For W4Se7S (Pm), the strain normal to the plane is to be brought to 0.219 %, within 0.050 %, by choice of biaxial strain in the (001) plane. Each run is a calculation with PET-OMAD-S+D3(BJ) in UPET. Runs can be carried out at -1, -0.5, +0.5 and +1 % and at no other setting.

Starting at +0.5 % gives −0.227 %. The current result is too low. It is known that a crystal that is stretched in a plane usually gets thinner across it. The search therefore moves to −0.5 %, which yields 0.237 %.

The tolerance is met, so no further run is needed. By interpolation between the runs, 0.219 % lies at about −0.461 %.